## Ru6WMo (P-6m2): reaching a target mean nearest-neighbour distance by varying the biaxial strain in the (11-20) plane

We want to find the biaxial strain in the (11-20) plane at which the mean nearest-neighbour distance of Ru6WMo (P-6m2) reaches 2.6231 Å, within 0.0040 Å. To answer this, we run MACE-MPA-0 calculations in MACE. We are restricted here to a fixed set of settings, namely -4.5, -3, -1.5 and 0 %.

At 0 %, the first calculation yields 2.6986 Å. The result is too high. Physics helps with the next choice here: stretching a crystal usually moves its atoms apart. Following this, we move to -3 %, which gives 2.6425 Å.

If we draw a straight line through the last two results, it meets the target near -4.0 %. We therefore run at -4.5 %, the closest available setting, and obtain 2.6212 Å. This is within the tolerance, so the search ends here.